Which of 11 films with (110) faces has an ionisation energy of 8.001 eV, within 0.200 eV? To answer this, the ionisation energy was calculated one candidate at a time using LDA in SIESTA. Before these calculations, the structures of the crystals had been relaxed with a different method, PBE. The following table summarises the band gap of each candidate as known from earlier calculations.

```
candidate        crystal structure                     film  band gap (eV)
GaN(110)               zinc blende                    6.4 Å          1.551
Na2LiGaAs2(110)               Cmce                    9.2 Å          0.643
Mg7Zn2O9(110)                    –  14 Å, Zn at the surface          1.192
MgSiN2(110)                  I-42d                    6.5 Å          2.332
HfSiO4(110)               I4_1/amd                    4.7 Å          3.751
ScAsO4(110)               I4_1/amd                    4.8 Å          2.982
ScAlN2(110)                 P4/mmm                    8.7 Å          1.269
Pb6Te2SeS3(110)               P2/m                    7.6 Å          0.667
SnTe(110)                rock salt                   13.6 Å          0.457
ZrHfO4(110)                 I4_1/a                    5.4 Å          2.814
Si(110)                       Ia-3          9.4 Å, H-capped          0.520
```

Among films with (110) faces, previous results suggest that when the band gap is larger, the ionisation energy is mostly higher too, so this relation was used to select candidates.

The first candidate is GaN(110), whose ionisation energy comes out as 6.028 eV. Because the last result is too low, ScAsO4(110) was taken next, as its band gap of 2.982 eV is larger, and the calculation gives 8.021 eV. As this falls within the allowed deviation from 8.001 eV, this crystal is the one that was sought, and the search stopped here.